Setting the volume per atom of SiO2 (P4_2/mnm) by strain along [001] under uniaxial stress

The question is at which strain along [001] under uniaxial stress the volume per atom of SiO2 (P4_2/mnm) reaches 8.078 Å³, within 0.004 Å³. I answered it with PBE calculations in the unnamed code. At the moment the only settings I can compute are -1, 0, +1 and +2 %.

The first run, at 0 %, gives 8.047 Å³.

The current value is too low. The relevant fact here is that stretching a crystal usually gives it more volume. Following it, the next setting is +1 %. That run gives 8.075 Å³.

This one is within the tolerance. The search is finished.